We search 13 crystals that contain carbon for an estimated Vickers hardness of 11 GPa, within 1 GPa, calculating one candidate at a time with SevenNet-0 in SevenNet. From earlier calculations, the bulk modulus of each candidate is already known, and the values are listed below.

| candidate | structure | bulk modulus (GPa) |
|---|---|---|
| Si5Sn2C | Cmm2 | 79 |
| Si3Ge3SnC | Cm | 70 |
| Si7GeC8 | P3m1 | 202 |
| Si3Ge2SnC2 | Pm | 97 |
| Si7SnC8 | P3m1 | 192 |
| Si3Ge8Sn6C3 | Pm | 58 |
| Si9C | I-4 | 92 |
| Si5Sn2C | P-42m | 75 |
| SnC | zinc blende | 157 |
| Si7SnC8 | Pm | 200 |
| Si6GeSnC6 | R3m | 154 |
| SiC | P6_3mc | 207 |
| Ge3C5 | P-43m | 262 |

For crystals that contain carbon, earlier results indicate that the bulk modulus and the estimated Vickers hardness mostly rise together, with a higher bulk modulus going with a higher estimated Vickers hardness. We let this guide the search. For the first candidate, Si7SnC8 (Pm), the calculation gives 17 GPa. Since the result is above the target, we turn to a crystal with a lower bulk modulus, namely Si6GeSnC6 (154 GPa). It gives 10 GPa. This is the crystal we were looking for, so the search ends here after two runs.